We have 10 films with (100) faces and want the one whose work function is 5.301 eV, give or take 0.090 eV. Using PBE in SIESTA, we compute the work function candidate by candidate. For reference, these are the mean nearest-neighbour distances of the candidates from earlier calculations.

| candidate | crystal structure | film | mean nearest-neighbour distance (Å) |
|---|---|---|---|
| VO2(100) | P4_2/mnm | 11.3 Å | 1.86 |
| V2SeO3(100) | – | 9 Å, Se at the surface | 1.95 |
| BaAl4(100) | – | 9 Å, Al at the surface | 2.87 |
| TiNi4Si2Ge(100) | – | 9 Å, Ti at the surface | 2.36 |
| Cu6Pt(100) | C2/m | 4.3 Å | 2.52 |
| TaVN2(100) | Imm2 | 4.3 Å | 2.03 |
| Al3Sn(100) | I4/mmm | 6.4 Å | 2.97 |
| Ni2AgSn(100) | – | 7 Å, Ni at the surface | 2.69 |
| BaAl2Pb2(100) | – | 9 Å, Pb at the surface | 2.92 |
| BaZn2Al2(100) | – | 9 Å, Zn at the surface | 2.80 |

We can use a trend from earlier results. For films with (100) faces, the work function is mostly smaller where the mean nearest-neighbour distance is larger.

The first candidate is TiNi4Si2Ge(100), and its work function comes out as 3.384 eV.

Since the result is below the target, we pick VO2(100), with a smaller mean nearest-neighbour distance of 1.86 Å. Result: 5.690 eV.

By a linear estimate, the target should sit at a mean nearest-neighbour distance near 1.94 Å. So we try V2SeO3(100), whose mean nearest-neighbour distance of 1.95 Å is closest, and obtain 5.347 eV.

Close enough to 5.301 eV. This crystal is the one we were after.